The aim is to find which of 9 crystals that contain indium has an effective hole mass of 0.522 mₑ, within 0.070 mₑ. The effective hole mass is calculated for one candidate at a time, with PBEsol in GPAW 26.7.0. The geometries used here come from an earlier relaxation with LDA. Earlier calculations give the band gap of every candidate. These values are collected in the table below.

| candidate | structure | band gap (eV) |
|---|---|---|
| Al3In3As5P | P3m1 | 0.623 |
| ScInN2 | R-3m | 1.846 |
| AlGa6InAs8 | I-42m | 0.683 |
| ScInSi2O7 | C2 | 3.775 |
| ScInN2 | P3m1 | 1.149 |
| ScAl2InAs4 | P3m1 | 0.552 |
| ScGaIn2O6 | R3 | 2.526 |
| Y6ScInN8 | C2/m | 0.434 |
| InBN2 | P3m1 | 0.374 |

Earlier results for crystals that contain indium show that those with a larger band gap mostly have a larger effective hole mass. This guides the choice of candidates.

The first calculation is for InBN2. It yields an effective hole mass of 0.282 mₑ. Being below the target, this calls for a candidate with a larger band gap. AlGa6InAs8, at 0.683 eV, gives 0.103 mₑ. The result for AlGa6InAs8 runs against the expected trend. Thus the band gap is not the only factor. Since the result is too low, ScInN2 (P3m1) is chosen next for its larger band gap of 1.149 eV. It yields 0.521 mₑ. The target was 0.522 mₑ, and this result lies within the tolerance. This crystal is therefore the one that was sought.